To find which of 8 crystals that contain hafnium has a formation energy of −0.388 eV/atom within 0.080 eV/atom, candidates are calculated one at a time with PBEsol in Quantum ESPRESSO. Earlier calculations provide the mean nearest-neighbour distance for all candidates, shown in the table.

| candidate | structure | mean nearest-neighbour distance (Å) |
|---|---|---|
| Zr6HfTiN8 | P2/m | 2.23 |
| HfWO4 | Pmmm | 2.02 |
| HfIr2 | cubic Laves | 2.74 |
| ZrHf3O8 | I-42m | 2.07 |
| Hf2Ta2NbC5 | R-3m | 2.24 |
| Hf5CO4 | R-3m | 2.24 |
| HfMoO5 | Pmn2_1 | 1.88 |
| HfAl3 | I4/mmm | 2.81 |

In earlier results for crystals that contain hafnium, mean nearest-neighbour distance and formation energy have mostly risen together, a larger mean nearest-neighbour distance going with a higher formation energy. This helps decide which candidate to try.

1. First, Hf5CO4 is calculated. Its formation energy is −2.056 eV/atom.
2. Too low, so HfIr2 is tried next, with a larger mean nearest-neighbour distance of 2.74 Å. Its result is −0.651 eV/atom.
3. The value falls short of the target. Next is HfAl3, which has a larger mean nearest-neighbour distance (2.81 Å), and it gives −0.414 eV/atom.

That matches the target of −0.388 eV/atom, and the search stops with this crystal.